### Tuning the mean nearest-neighbour distance of Sr2RuSnO6 (C2/m) by strain along [001] under uniaxial stress

The aim is to find the strain along [001] under uniaxial stress at which the mean nearest-neighbour distance of Sr2RuSnO6 (C2/m) reaches 2.1242 Å, within 0.0007 Å. This is determined with PBE calculations in VASP 6.6.1. Runs are available at 0, +1, +2 and +3 % and at no intermediate or further settings.

A first run at +3 % results in 2.1332 Å. The result so far is too high. Since stretching a crystal usually moves its atoms apart, the next run used +1 %, which gave 2.1240 Å. Since this is close enough to 2.1242 Å, the search is complete. An interpolation between the runs gives about +1.04 % for exactly 2.1242 Å.